This section looks for the share of O replaced by S that gives Na2O (antifluorite) a volume per atom of 23.1 Å³, allowing a tolerance of 0.5 Å³. The calculations were carried out with r2SCAN+rVV10 in VASP 6.6.1. Because the available runs cover just 0, 25, 75 and 100 %, the question can only be answered to the resolution of these settings.

At 0 %, the first calculation gives 13.6 Å³. The first run used the setting at one end of the available range, and the value it gave was too low. This meant that only the settings on one side of it were left to try, so the next run used 75 %, which gave 20.2 Å³. Moving in the same direction but further, to 100 %, gives 22.8 Å³. The result is within the tolerance of the target, so the search finished after three runs.